This search looks for a crystal among 11 films that contain iron whose surface energy comes to 2.88 J/m², to within 0.08 J/m². Each is calculated in turn with PBEsol in VASP. Earlier calculations supply mean nearest-neighbour distance for all candidates, listed below.

```
candidate	crystal structure	film	mean nearest-neighbour distance (Å)
FeNi(001)	C2/m	17.0 Å	2.4010
KMnFeAs2(110)	Cmme	9.7 Å	2.4998
Fe2NiSi(110)	F-43m	7.9 Å	2.3722
FeSi(110)	CsCl type	9.7 Å	2.3344
Fe2Ni5(100)	C2/m	15.0 Å	2.4203
NaFe2Sb2(100)	I4/mmm	5.2 Å	2.6024
InFeCo2(110)	Heusler	4.2 Å	2.4006
FeCo3(110)	Pmmm	6.0 Å	2.4249
Fe2Co3(001)	C2/m	4.0 Å	2.3143
FeNiB2(010)	Pmc2_1	3.9 Å	1.8580
FeCo(11-20)	WC type	6.1 Å	2.3245
```

For films that contain iron, a larger mean nearest-neighbour distance has mostly gone with a lower surface energy in earlier results. That trend steers the selection. Starting with KMnFeAs2(110), the surface energy comes out as 1.05 J/m². This lies below the target. A crystal with a smaller mean nearest-neighbour distance is tried next: FeNiB2(010), at 1.8580 Å. The result is 2.93 J/m². The result is close enough to 2.88 J/m², so this crystal is the one. Search finished.